The question for Si2N2O (Cmc2_1) is this: at which biaxial strain in the (010) plane does its strain normal to the plane come to 0.662 %, within 0.100 %? Calculations with PBE in Quantum ESPRESSO 7.5 will tell us. We should keep in mind that runs are possible only at -3, -1.5, +1.5 and +3 %.

We begin at +3 %, where the calculation yields -1.504 %.
To correct a value that is too low, we use the fact that a crystal that is stretched in a plane usually gets thinner across it. It points to +1.5 % as the next setting, for which we find -0.743 %.
Fitting a straight line to the last two points, we expect the target at about -1.3 %, so the next run is at -1.5 %, the nearest available setting. It yields 0.697 %.
The result therefore lies close enough to the target of 0.662 %, and we stop after three runs.